Finding the pressure that gives AlRh (CsCl type) a target lattice parameter a

For AlRh (CsCl type), which pressure brings the lattice parameter a to 2.9657 Å, within 0.0020 Å? Each trial is a PBE calculation in ABINIT 10.8.3. The available settings are 0, 2.5, 5 and 7.5 GPa. There are no runs at any other setting.

The first run is at 5 GPa and gives 2.9772 Å.

Current value: too high. The physics says that pressure usually shortens the lattice parameters, so the next setting is 7.5 GPa, and it yields 2.9661 Å.

This lies within the tolerance of the target, and the search is done.